At what strain along [001] under uniaxial stress does the density of Ti4NiPt3Si8 (Pm) reach 7.209 g/cm³, within 0.004 g/cm³? We answer this with PBE calculations in the unnamed plane-wave code. Only a fixed set of settings can be run: -2, -1, 0, +1 and +2 %.

The first try is at +1 %, and it gives 7.146 g/cm³. With the value too low, we look to what we know: stretching a crystal usually lowers its density. This points to 0 %, which gives 7.167 g/cm³. From the last two runs, a linear estimate puts the target at about -2.0 %. We take -2 %, the closest available. It gives 7.211 g/cm³. Target met: -2 % gives 7.211 g/cm³. In total we made three runs.